### Finding the strain along [0001] under uniaxial stress that gives Mg2ZnO3 (P-3m1) a chosen minimum direct gap

Here the task is to find the strain along [0001] under uniaxial stress that brings the minimum direct gap of Mg2ZnO3 (P-3m1) to 3.07 eV, with a tolerance of 0.01 eV. The runs are done with PBE in SIESTA. Keep in mind that the only settings I am able to compute are -1.5, -1, -0.5 and 0 %.

To start, I take 0 % and get 2.97 eV. My first run used a setting at one end of the range, and the value came out too low. That leaves settings on one side only, so I try −1 % next, which gives 3.04 eV. A straight line through the last two runs reaches the target at about −1.43 %. The nearest setting available is −1.5 %, which gives 3.07 eV. This is close enough to the target of 3.07 eV, and the search ends after three runs.